# Which biaxial strain in the (001) plane gives PtSi (Pnma) the density we want

What biaxial strain in the (001) plane puts the density of PtSi (Pnma) at 11.94 g/cm³? Within 0.02 g/cm³ is good enough. We try settings one by one with PBE in VASP. We can't pick any setting we like. We can run at -1, 0, +1 and +2 %, and only there.

At 0 %, the result is 12.06 g/cm³. That's our starting point. So far the value is too high. We know that stretching a crystal usually lowers its density. So the next setting is +1 %. It gives 11.93 g/cm³. That is inside the tolerance. We end the search after two runs.